## Matching a set band gap within crystals that contain tellurium

We look among 11 crystals that contain tellurium for one whose band gap is 3.4 eV, to within 0.1 eV. Each candidate is calculated separately with HSE06 in VASP. Before these calculations, the structures had been relaxed with PBEsol.

Each candidate with its mean atomic mass, which we already have:

| candidate | structure | mean atomic mass (u) |
|---|---|---|
| GeSnTe2 | C2 | 112 |
| Sn2Sb2Te5 | P-1 | 124 |
| Ta2TeSe2 | Pm | 129 |
| Ge2TeS | Cm | 76 |
| Hg3Te2Se | P3m1 | 156 |
| MgGeTe3 | Pm | 96 |
| GaInNiTe4 | I-4 | 108 |
| Mg5HgTe4Se2 | P3m1 | 83 |
| Cs2TeCl6 | Fm-3m | 67 |
| AlGaAg2Te2Se2 | C2 | 91 |
| NaAuTe | P6_3/mmc | 116 |

The choice is guided by earlier results for crystals that contain tellurium, in which a higher mean atomic mass mostly meant a smaller band gap.

1. First candidate: Hg3Te2Se. Its band gap comes out at 0.0 eV.
2. Below target. Next is Ge2TeS, with a lower mean atomic mass of 76 u. Result: 0.7 eV.
3. Too low. So next a crystal with a lower mean atomic mass: Cs2TeCl6, whose mean atomic mass is 67 u. It gives 3.4 eV.

That settles it. This crystal is the one looked for.